Selection of crystals of three elements by minimum direct gap

The aim is to identify, among 12 crystals of three elements, a crystal whose minimum direct gap is 1.53 eV within 0.20 eV. Calculations with HSE06 in VASP 6.6.1 are performed on one candidate at a time. The calculations rest on crystal structures obtained beforehand by relaxation with PBE+D3(BJ).

The candidates and their known values of the mean atomic mass are presented in the following table.

| candidate | mean atomic mass (u) |
|---|---|
| GaAuCl4 (C2/m) | 68.08 |
| SiSeS (P3m1) | 46.37 |
| Hf2SnSe6 (P-3m1) | 105.50 |
| MgCdCl4 (C2/m) | 46.42 |
| NiPS3 (C2/m) | 37.17 |
| LiLaBr4 (R-3m) | 77.58 |
| Bi2Te2Se (R3m) | 150.43 |
| ZrNCl (R-3m) | 46.89 |
| Mg2AsBr (R3m) | 50.86 |
| Bi2Te2S (R-3m) | 141.04 |
| Mo2TeSe3 (P3m1) | 92.74 |
| MgB2Cl8 (P-3m1) | 29.96 |

For crystals of three elements, the minimum direct gap has been found in most cases to decrease as the mean atomic mass increases, which informs the selection of the next candidate.

The first calculation concerns ZrNCl and yields a minimum direct gap of 3.26 eV.

The value lies above the target. The next candidate is therefore Mo2TeSe3, with a higher mean atomic mass of 92.74 u, and its calculation yields 1.57 eV.

Accordingly, this is the crystal sought, and no further candidates need to be examined.